Finding the strain along [100] under uniaxial stress at which RbScCuN2 (P-4m2) attains a chosen mean nearest-neighbour distance

This section concerns the strain along [100] under uniaxial stress needed for the mean nearest-neighbour distance of RbScCuN2 (P-4m2) to reach 2.30 Å, within a tolerance of 0.01 Å. I ran PBE calculations in VASP at successive settings. Calculations can be carried out only at the following settings: 0, +1, +2 and +3 %.

The initial calculation at +1 % resulted in 2.28 Å. With the result below the target and no direction yet known, I tried 0 % next, which gave 2.30 Å. This lies within the tolerance around the target of 2.30 Å, so I ended the search after two runs.